### Adjusting biaxial strain in the (100) plane to reach a target density in AlCuTe2 (I-42d)

Calculations at the HSE06 level in the unnamed code are used here to find at which biaxial strain in the (100) plane the density of AlCuTe2 (I-42d) equals 5.128 g/cm³, within 0.010 g/cm³. We can run the calculations at -3, -1.5, 0, +1.5 and +3 %, and at no other settings.

The first run, at 0 %, gives 5.189 g/cm³. So far the result is too high. It is known that stretching a crystal usually lowers its density. Following this, the search moves to +3 % and obtains 5.059 g/cm³. Following a linear estimate from the last two results, the target lies near +1.4 %, so the next run is at +1.5 %. It gives 5.121 g/cm³. The search is complete after three runs, since the value meets the tolerance.